## Finding the biaxial strain in the (001) plane that gives Al6CoNi5 (P2/m) the wanted mean nearest-neighbour distance

This search concerns Al6CoNi5 (P2/m). We want the biaxial strain in the (001) plane at which its mean nearest-neighbour distance is 2.474 Å, within 0.001 Å. All runs use PBE in VASP. Pick the setting from this list: -2.4, -1.6, -0.8 and 0 %. Other values cannot be run.

We start at -2.4 %. The result is 2.462 Å.

So far the result is too low. We use a known fact here: stretching a crystal usually moves its atoms apart. This points to -1.6 %, which gives 2.474 Å. This lies within the tolerance. The search took two runs.